Using GPAW with r2SCAN, I determine which of 13 films with (11-20) faces has an electron affinity of 3.134 eV, to within 0.090 eV, by calculating one candidate after another. The table below lists the band gap of each candidate, taken from earlier calculations.

| candidate | crystal structure | film | band gap (eV) |
|---|---|---|---|
| InBiTe2(11-20) | R-3m | 4.5 Å | 0.741 |
| CaAgAs(11-20) | P6_3/mmc | 6.6 Å | 0.343 |
| ZnBeCdSe3(11-20) | P3m1 | 4.0 Å | 2.947 |
| MgPbTeSe(11-20) | R3m | 6.4 Å | 0.976 |
| GeTe(11-20) | R3m | 8.4 Å | 0.814 |
| NaBiF4(11-20) | R-3m | 4.0 Å | 5.038 |
| MgCdSeS(11-20) | P3m1 | 4.2 Å | 3.243 |
| B2PN(11-20) | R3m | 5.8 Å | 1.460 |
| SiGe3(11-20) | R3m | 6.0 Å, H-capped | 1.742 |
| Li2HCl(11-20) | R-3m | 5.0 Å | 3.955 |
| Mg2PCl(11-20) | P-6m2 | 13.4 Å | 2.002 |
| MgCdTe2(11-20) | R3m | 9.2 Å | 2.384 |
| Si5Sn(11-20) | P3m1 | 7.9 Å, H-capped | 1.406 |

Earlier results for films with (11-20) faces show that those with a larger band gap mostly have a smaller electron affinity. I use this to guide the choice of the next candidate.

I begin with MgPbTeSe(11-20) and obtain an electron affinity of 3.804 eV.

The last value is too high. I continue with Mg2PCl(11-20), whose band gap of 2.002 eV is larger, and get 3.072 eV.

The result is close enough to 3.134 eV, so this crystal is my answer.